## BaHfGe2Cl (Cc): finding the strain along [100] under uniaxial stress for a given volume per atom

Problem: at which strain along [100] under uniaxial stress does the volume per atom of BaHfGe2Cl (Cc) reach 25.95 Å³, to within 0.04 Å³? This is answered by calculations with PBEsol in GPAW. Only -2.4, -1.2, 0, +1.2 and +2.4 % may be used as settings for the runs.

Run 1 at 0 %: 25.74 Å³. At present the value is too low. It is known that stretching a crystal usually gives it more volume, so the search moves to +1.2 %. This gives 25.92 Å³. This meets the target: at +1.2 % the value is 25.92 Å³, against 25.95 Å³, after two runs.